Search for PtSe2 (CdI2 type): at what pressure is the change in volume per atom equal to −2.162 %, within 0.100 %? Each run is an LDA calculation in SIESTA 5.4.2. Runs are available only at 0.5, 1, 1.5 and 2 GPa.

Run 1 at 1 GPa gives −1.313 %. That is too high. One run does not show which way to go. A second run is made at 0.5 GPa. It gives −0.695 %. A straight line through the last two runs reaches the target at about 1.69 GPa. The nearest setting available is 1.5 GPa. It gives −1.907 %. The last step moved toward the target but stopped short. A run further on, at 2 GPa, gives −2.441 %. The search ends without a match. 1.5 GPa and 2 GPa are neighbours, and −2.162 % falls between their results. Neither is close enough. Closest: 1.5 GPa at −1.907 %. Linear interpolation puts the target near 1.74 GPa.